Finding the biaxial strain in the (001) plane that gives GeSnO2 (P4/nmm) a specified band gap

For GeSnO2 (P4/nmm), the biaxial strain in the (001) plane is sought at which the band gap equals 1.04 eV within a tolerance of 0.02 eV. The calculations are done with LDA (VWN) in FLEUR MaX-R8.1. The crystal structures had been relaxed with rev-vdW-DF2 before these calculations. Only the settings -1.5, -0.75, 0, +0.75 and +1.5 % are available for the runs.

At 0 %, the first calculation yields 0.87 eV. The value is too low, but the direction in which to move is not yet known. A second run is therefore made at -1.5 %, giving 0.69 eV. A straight line through the last two runs reaches the target at about +1.42 %. The nearest available setting is +1.5 %, which gives 1.03 eV. This meets the target: at +1.5 %, the result is 1.03 eV, after three runs in total.